The goal is a volume per atom of 18.0 Å³, within 0.2 Å³, among 14 crystals that contain gallium. We calculate candidates one by one with BLYP in SIESTA. We start from the mean atomic mass, already known for all candidates:

| candidate | structure | mean atomic mass (u) |
|---|---|---|
| GaAl3N4 | P-4m2 | 26 |
| AlGa2In3Cu6O12 | P-31m | 45 |
| ScAl2GaN4 | Pm | 28 |
| Ta3Ga | Pm-3n | 153 |
| GaInCu2O4 | Pnnm | 47 |
| GaInCu2O4 | P-3m1 | 47 |
| GaN | zinc blende | 42 |
| LaGa2BiO6 | R3 | 58 |
| Nb3Ga | Pm-3n | 87 |
| Ga4GeO8 | C2/m | 37 |
| V3Ga | Pm-3n | 56 |
| YAl2GaN4 | Pm | 34 |
| Al2GaIn3Cu6O12 | P-31m | 43 |
| ScGa2BiO6 | R3 | 49 |

We choose candidates using a trend from earlier results for crystals that contain gallium: where the mean atomic mass is higher, the volume per atom is mostly larger.

We begin with GaAl3N4 and obtain a volume per atom of 11.3 Å³. This is too low, so we move to a crystal with a higher mean atomic mass: Ta3Ga, with 153 u. It gives 18.1 Å³. The search therefore ends with this crystal as the one we are looking for.